**The biaxial strain in the (111) plane that brings BaB6 (Pm-3m) to a chosen mean nearest-neighbour distance**

The goal is to find the biaxial strain in the (111) plane at which the mean nearest-neighbour distance of BaB6 (Pm-3m) comes to 1.9586 Å, give or take 0.0030 Å. The tool for this is PET-OMat-S, run in UPET. The calculations could be run only at -1.5, 0, +1.5 and +3 %.

A first run at 0 % returns 1.9515 Å. The result is too low. Basic physics says that stretching a crystal usually moves its atoms apart. This makes +3 % the sensible next setting. It returns 1.9791 Å. The target is caught between 0 % and +3 %. So we run at +1.5 %, inside that range. It yields 1.9647 Å. The target of 1.9586 Å sits between two neighbouring settings, 0 % and +1.5 %. Both results stay outside the tolerance. So the search ends without a hit. The closest result belongs to +1.5 %: 1.9647 Å. A straight line between the two points meets the target at about +0.8 %.

The table below lists every run described above, in the order in which it was made.

\begin{tabular}{lr}
\hline
strain (\%) & mean nearest-neighbour distance (Å) \\
\hline
0 & 1.9515 \\
3 & 1.9791 \\
1.5 & 1.9647 \\
\hline
\end{tabular}